Selecting from crystals that contain tungsten by density of states near the Fermi level

Using PBEsol in GPAW, we calculate the density of states near the Fermi level of 11 crystals that contain tungsten one at a time until we find one that reaches 0.302 states/eV per atom within 0.030 states/eV per atom.

The following table summarises the mean nearest-neighbour distance for all candidates, as obtained in earlier calculations.

```
candidate          mean nearest-neighbour distance (Å)
InWAs3 (R-3c)                                    2.534
ZrW2MoN4 (P3m1)                                  2.168
HfTaWC3 (Imm2)                                   2.208
W2S3O3 (Cmmm)                                    2.061
Ta2NbRu4W (P4mm)                                 2.690
AgW (CsCl type)                                  2.750
NbW4 (R-3m)                                      2.738
ZrAl2W3C2 (P3m1)                                 2.293
W2MoSi4Ge2 (Fmm2)                                2.601
Co3W (Cu3Au type)                                2.515
WP (Pnma)                                        2.457
```

Among crystals that contain tungsten, a larger mean nearest-neighbour distance has mostly gone together with a higher density of states near the Fermi level in earlier results. We use this trend to decide which candidate to try next.

Our first choice is WP, for which we obtain 0.402 states/eV per atom. Since the result is too high, ZrAl2W3C2 comes next. Its mean nearest-neighbour distance of 2.293 Å is smaller. The calculation gives 0.386 states/eV per atom. As the last result is too high, we pick HfTaWC3, whose mean nearest-neighbour distance of 2.208 Å is smaller, and find 0.330 states/eV per atom. This crystal thus meets the target of 0.302 states/eV per atom within the tolerance, and the search is complete after three runs.